This search fixes the strain along [100] under uniaxial stress for which ZnSnS2 (Pm) reaches a density of 4.074 g/cm³, give or take 0.004 g/cm³. Calculations: r2SCAN+rVV10, the unnamed code. The only settings we can calculate are -1, 0, +1 and +2 %.

We start at 0 % and get 4.044 g/cm³. The current value is too low. Because stretching a crystal usually lowers its density, the search continues with -1 % and gets 4.077 g/cm³.

That is within the tolerance. The search takes two runs in total. Interpolation between the runs gives about -0.91 % for exactly 4.074 g/cm³.